## Reaching a target band gap in Sr3HfTi2O9 (P4/mmm) through the pressure

Runs with PBEsol in VASP 6.6.1 were used to locate the pressure at which the band gap of Sr3HfTi2O9 (P4/mmm) equals 1.841 eV to within 0.005 eV. Only 0, 2.5, 5 and 7.5 GPa are available as settings for the runs.

I started at 0 GPa, which gives 1.773 eV.

The opening run was at the limit of the settings and gave too low a value. All other settings are therefore on the same side, and 5 GPa came next. It returned 1.840 eV. With this result inside the tolerance, the search is complete after two runs.